Using UPET at the PET-MAD-S 1.6+D3(BJ) level, we search for the pressure that brings the mean nearest-neighbour distance of SiC (zinc blende) to 1.852 Å within 0.002 Å. Within this study, simulations are restricted to 0, 5, 10 and 20 GPa.

At 0 GPa, the initial calculation yields 1.880 Å.

The value so far is too high. Since pressure usually brings the atoms closer together, the next run uses 5 GPa and gives 1.866 Å.

The linear estimate from the last two runs is about 10.0 GPa. At 10 GPa, nearest to it, the result is 1.853 Å.

This lies within the tolerance of the target, so the search ends after three runs.